At what biaxial strain in the (001) plane is the density of TiSi (Cmmm) equal to 4.60 g/cm³, within 0.02 g/cm³? We settle this with PBEsol calculations in Quantum ESPRESSO. In this set of calculations, runs are possible at -4.5, -3, -1.5 and 0 % and nowhere in between.

The first run, at −3 %, gives 4.63 g/cm³. We are too high at the moment. Recall that stretching a crystal usually lowers its density. Following that, we try 0 % next, which gives 4.47 g/cm³. The target now lies between the results at −3 % and 0 %, so we try −1.5 %, which lies in between. It gives 4.55 g/cm³. The results for the neighbouring settings −3 % and −1.5 % bracket 4.60 g/cm³, but both fall outside the tolerance. The nearest is −3 %, at 4.63 g/cm³. If we interpolate in a straight line, the target sits at about −2.4 %.